**Finding the strain along [001] under uniaxial stress that gives TiO2 (Pbcn) a chosen minimum direct gap**

The minimum direct gap of TiO2 (Pbcn) is to reach 2.65 eV within 0.01 eV. The strain along [001] under uniaxial stress needed is found by calculations with PBE in VASP. The available settings are limited to -0.8, 0, +0.8 and +1.6 %.

At 0 % the value is 2.62 eV. The result is too low, but a single run does not give the direction. At −0.8 %: 2.65 eV. That matches 2.65 eV within tolerance, and the search stops here, after two runs.